Among 14 crystals of space group Pmmm, a crystal is sought whose bulk modulus is 132.0 GPa, to within 5.0 GPa. For this purpose the bulk modulus is calculated candidate by candidate with PET-OMat-S using UPET. The mean nearest-neighbour distance of each candidate is known from earlier calculations and is listed in the table below.

| candidate | mean nearest-neighbour distance (Å) |
|---|---|
| TaV3O8 | 1.9481 |
| Co3Ni2Ru | 2.4577 |
| TiNbSi2 | 2.6023 |
| Zr2TaMoB8 | 2.0274 |
| Ru3W | 2.6952 |
| MnFe2Co2Ni7 | 2.4688 |
| MnCoNi5Pt | 2.5176 |
| TiAlCoAg | 2.6058 |
| Al4NiCu2Pt | 2.5708 |
| FeCoNi2 | 2.4593 |
| Co3PtSi8 | 2.3364 |
| Ti2V2PdSi3 | 2.5794 |
| MnCoNiPd | 2.5867 |
| Sn2Pb2TeS3 | 2.9914 |

Among crystals of space group Pmmm, earlier results indicate that the bulk modulus is mostly lower where the mean nearest-neighbour distance is larger. The candidates are selected with this in mind.

1. A value of 256.9 GPa results for Zr2TaMoB8, the first candidate.
2. This result is too high, so a crystal with a larger mean nearest-neighbour distance is taken next: MnCoNiPd, with a mean nearest-neighbour distance of 2.5867 Å. It gives 133.9 GPa.

The target of 132.0 GPa is met within the tolerance, and the search among the crystals ends here.